### Searching crystals that contain iron for a wanted volume per atom

Using PBE in VASP 6.6.1, we calculate the volume per atom of 9 crystals that contain iron one at a time until one comes to 12.2 Å³, within 0.3 Å³. The table below lists the known mean atomic mass of each candidate.

| candidate | mean atomic mass (u) |
|---|---|
| Ho3Ga2Fe4Si2 (Immm) | 83 |
| YFeAsS (P4/nmm) | 63 |
| AlFe2Cu5 (Pbam) | 57 |
| MnFe4Co6Ni5 (Fmmm) | 58 |
| Sm2TmFe2Si3 (Cmcm) | 83 |
| YZrFe2Co2 (Imm2) | 68 |
| Sc2Al3Fe4B3 (Cmcm) | 36 |
| Y3FeIr5 (R-3) | 143 |
| FeCoSi4 (Cmce) | 38 |

For crystals that contain iron, earlier results suggest that the volume per atom is mostly larger where the mean atomic mass is higher. We let this guide the search.

Ho3Ga2Fe4Si2 goes first, with a volume per atom of 16.9 Å³. The value is too high. FeCoSi4 has a lower mean atomic mass, namely 38 u, so it comes next, giving 12.7 Å³. Too high, so we move to a lower mean atomic mass and try Sc2Al3Fe4B3 (36 u). Its result is 12.4 Å³. Sc2Al3Fe4B3 meets the target with 12.4 Å³, after three runs.